Question: at which biaxial strain in the (11-20) plane does the mean nearest-neighbour distance of SiSn (P3m1) reach 2.5263 Å, within 0.0020 Å? Calculations with GFN1-xTB in tblite answer it. The set of possible settings is fixed. It consists of -2, -1, 0, +1 and +2 %.

First run: −2 %, giving 2.5185 Å.

Because stretching a crystal usually moves its atoms apart and the current value is too low, the next setting to try is −1 %. This yields 2.5270 Å.

The result is close enough to the target 2.5263 Å. No further run is needed.

By interpolation, the value would be exactly 2.5263 Å at about −1.08 %.